Using HSE06 in PySCF 2.15.1, I search for the biaxial strain in the (100) plane at which the band gap of K2PdCl4 (P4/mmm) equals 2.75 eV, within 0.01 eV. For the structures themselves I relied on a prior relaxation with r2SCAN. The settings at which I am able to carry out runs are 0, +1.2, +2.4 and +3.6 %.

I begin at 0 %, which gives 2.71 eV.

The first run sat at one end of the available settings and fell short. That leaves me settings on one side only. The next is +2.4 %, and it gives 2.77 eV.

From the last two runs, a straight line suggests about +1.6 %. I take +1.2 %, the nearest available setting, which gives 2.74 eV.

This is within the tolerance, so the search ends here.